Here, 12 crystals that contain antimony are candidates for a formation energy of −0.57 eV/atom, with a tolerance of 0.02 eV/atom. Their formation energies are calculated singly with r2SCAN, run in GPAW 26.7.0, until one fits. Each candidate's mean atomic mass is known from the outset and appears in the table below.

| candidate | structure | mean atomic mass (u) |
|---|---|---|
| CdSb | P4/mmm | 117.1 |
| Al8Bi3Sb3P2 | P3m1 | 79.4 |
| Ti6GaSb | P-6m2 | 59.8 |
| CaMnSbF | P4/nmm | 58.9 |
| Al3SbPN | Cm | 41.3 |
| Mn4Co8PbSb3 | Pm-3m | 79.0 |
| Al4Bi2SbAs | P-42m | 90.3 |
| Al3InSbP3 | Pmm2 | 51.3 |
| In4Au4SnSb3 | Amm2 | 144.3 |
| AlGa3SbP3 | R3m | 56.4 |
| Mg3Sb2As2P2 | P-42m | 58.7 |
| Ge2Sb2Se5 | Cm | 87.1 |

The choice of candidates is guided by a trend seen in earlier results for crystals that contain antimony, in which a higher mean atomic mass is mostly accompanied by a higher formation energy.

The first candidate is Mg3Sb2As2P2, whose formation energy comes out as −0.19 eV/atom. Too high, then. Moving to a lower mean atomic mass leads to Al3SbPN (41.3 u), for which the calculation returns −0.57 eV/atom. The result identifies this crystal as the one sought, which concludes the search.